## Finding a crystal with a chosen band gap among crystals that contain aluminium

I want to find, among 13 crystals that contain aluminium, one with a band gap of 0.6 eV, within 0.1 eV. I compute the candidates one after another with PBEsol in CP2K. For the structures, I used those obtained earlier by relaxation with PBE. I use the known mean atomic mass of each candidate, given in this table:

| candidate | structure | mean atomic mass (u) |
|---|---|---|
| YAl7N8 | P3m1 | 24.4 |
| La3Ti2AlO9 | P-3m1 | 45.6 |
| Al3C2F | P-4m2 | 20.7 |
| TiNbAl6 | P4/mmm | 37.8 |
| NbAlFe2 | Heusler | 57.9 |
| Al6CuPt2 | P-3m1 | 68.4 |
| ScTaAlGaSi2 | C2 | 63.1 |
| AlP | zinc blende | 29.0 |
| Hf6AlSiC4 | P-6m2 | 97.8 |
| SrAl2SnO6 | R32 | 35.6 |
| Al5GaP6 | Pmm2 | 32.5 |
| AlPO4 | P3_121 | 20.3 |
| AlGaO3 | R-3 | 28.9 |

Earlier results for crystals that contain aluminium show that those with a higher mean atomic mass mostly have a smaller band gap. I use this to guide the choice of the next candidate. The first candidate is NbAlFe2, which gives 0.2 eV. Since the result falls short of the target, I choose La3Ti2AlO9, with a lower mean atomic mass of 45.6 u. It yields 0.0 eV. For La3Ti2AlO9, the value went the wrong way, contrary to the rule of thumb, so the mean atomic mass does not decide everything. I go on. With the result below the target, I go to a lower mean atomic mass and calculate SrAl2SnO6 (35.6 u). It gives 0.7 eV. That matches the target of 0.6 eV within the tolerance, and I stop after three runs.